Picking a crystal from crystals of space group P3m1 to match a set longitudinal speed of sound

Question: which of these 8 crystals of space group P3m1 reaches a longitudinal speed of sound of 2.523 km/s, within 0.100 km/s? I answer it by calculating candidates one by one with PET-OMat-S in UPET. The mean atomic mass of each candidate is already known and listed below.

| candidate | mean atomic mass (u) |
|---|---|
| Al3SbPN | 41.3 |
| Cu2AgRh | 84.5 |
| InCuSnBi | 126.5 |
| Al3CoNiRu | 49.9 |
| FeNiPt2 | 126.2 |
| V3Al2WC2 | 51.8 |
| InB2N3 | 29.7 |
| TiTa2CrN4 | 64.7 |

Earlier results for crystals of space group P3m1 show that those with a higher mean atomic mass mostly have a lower longitudinal speed of sound. I use this to choose the next candidate.

1. I start with V3Al2WC2, whose longitudinal speed of sound comes out as 6.948 km/s.
2. The result is above the target. Next I try FeNiPt2, whose mean atomic mass is higher (126.2 u), and obtain 4.429 km/s.
3. The value is too high, so the next candidate is InCuSnBi, with a higher mean atomic mass of 126.5 u. It yields 2.496 km/s.

The result is within the tolerance, so this is the crystal I wanted.